The search covers 11 crystals that contain calcium for a formation energy of -0.882 eV/atom, within 0.070 eV/atom. Each candidate is run separately with PBE in VASP 6.6.1. Earlier calculations give the mean nearest-neighbour distance of each candidate:

<table>
<tr><th>candidate</th><th>mean nearest-neighbour distance (Å)</th></tr>
<tr><td>CaSnSe2 (R-3m)</td><td>3.009</td></tr>
<tr><td>BaCaTa2O6 (I-42m)</td><td>2.187</td></tr>
<tr><td>CaMgO2 (Ama2)</td><td>2.054</td></tr>
<tr><td>BaCaRuO4 (I4mm)</td><td>2.151</td></tr>
<tr><td>CaZnFe4O8 (R3m)</td><td>1.971</td></tr>
<tr><td>Ca2TiPbO6 (Amm2)</td><td>2.008</td></tr>
<tr><td>Ca2Ag2TeC (P-6m2)</td><td>2.708</td></tr>
<tr><td>Ca2NbSbO6 (P4/mmm)</td><td>2.193</td></tr>
<tr><td>SrCaTiSnO6 (Pmmm)</td><td>2.141</td></tr>
<tr><td>Ba3CaN2O (P4/mmm)</td><td>2.546</td></tr>
<tr><td>CaTi2SnO6 (Amm2)</td><td>1.958</td></tr>
</table>

Earlier results for crystals that contain calcium show that a larger mean nearest-neighbour distance mostly goes with a higher formation energy, which guides the choice.

1. First up is Ca2Ag2TeC, at 0.069 eV/atom.
2. The result is too high. Next comes BaCaTa2O6, whose mean nearest-neighbour distance is smaller (2.187 Å). It gives -2.810 eV/atom.
3. A straight line through the last two results puts the target at a mean nearest-neighbour distance of about 2.536 Å. Of those left, Ba3CaN2O comes nearest (2.546 Å) and gives -0.920 eV/atom.

This crystal fits the target, so the search stops here.